## A crystal among crystals that contain lithium with the target mean nearest-neighbour distance

Here is how I searched 10 crystals that contain lithium for a mean nearest-neighbour distance of 3.277 Å, to within 0.030 Å. Each candidate was calculated separately with PET-OMat-S+D3(BJ) in UPET 0.3.1. The mean atomic mass is already known for every candidate, and I list it below.

| candidate | structure | mean atomic mass (u) |
|---|---|---|
| Li2TiO3 | C2/c | 18 |
| BaLiBi | P-62m | 118 |
| K3LiCr2O8 | P-3m1 | 25 |
| Li3Sb | P6_3/mmc | 36 |
| LiGaS2 | I-42d | 35 |
| LiInNCl | R3m | 43 |
| Li2S | rutile | 15 |
| LiNbO2 | P6_3/mmc | 33 |
| LiAlO2 | I-42d | 16 |
| Na3LiGe4 | Pnma | 46 |

I chose with one rule in mind: for crystals that contain lithium, earlier results show the mean atomic mass and the mean nearest-neighbour distance mostly rise together, so a higher mean atomic mass points to a larger mean nearest-neighbour distance. For Li2TiO3, my first calculation, I got 1.980 Å. That was too low. I tried BaLiBi next, with a mean atomic mass of 118 u, which is higher, and found 3.287 Å. BaLiBi meets the target with 3.287 Å. It took two runs.